To find the share of Si replaced by Sn for which the volume per atom of Si (diamond) equals 25.683 Å³ within 0.800 Å³, we run a series of PBE calculations in VASP. The calculations are limited to a fixed set of settings, namely 0, 37.5, 50, 75 and 100 %.

Our first run is at 100 % and gives 36.849 Å³. Next came 50 %, which gave 27.945 Å³. It was chosen because the first run, made at the outermost setting, had produced a value that was too high, leaving only the settings on one side. A straight line through the last two runs reaches the target at about 37 %. The nearest available setting is 37.5 %, which gives 25.821 Å³. That is within the tolerance, so the search stops here.

For reference, every run described above is collected in the following table, in the order it was carried out.

| share replaced (%) | volume per atom (Å³) |
|---|---|
| 100 | 36.849 |
| 50 | 27.945 |
| 37.5 | 25.821 |